Find, with PBE in CP2K, the pressure that gives TaSbO5 (I4mm) a lattice parameter a of 5.312 Å within 0.003 Å. Only the settings 0, 5, 10 and 20 GPa are available for runs.

The run at 0 GPa comes out at 5.357 Å.

Because pressure usually shortens the lattice parameters, a value that is too high calls for 10 GPa. Result: 5.311 Å. This lies within the tolerance. Done after two runs.